**Finding the biaxial strain in the (0001) plane at which TiTaN2 (P-6) reaches a given density**

Aim: find the biaxial strain in the (0001) plane at which TiTaN2 (P-6) has a density of 9.74 g/cm³ (tolerance 0.02 g/cm³). Method: MACE-MPA-0, run in MACE 0.3.16. Only -1.5, -0.75, 0, +0.75 and +1.5 % can be run, and nothing else is available.

Run 1, at 0 %, gives 9.94 g/cm³.

The result is too high, and stretching a crystal usually lowers its density. Moved to +1.5 % accordingly, which gives 9.73 g/cm³.

This is close enough to 9.74 g/cm³, so the search ends here, after two runs.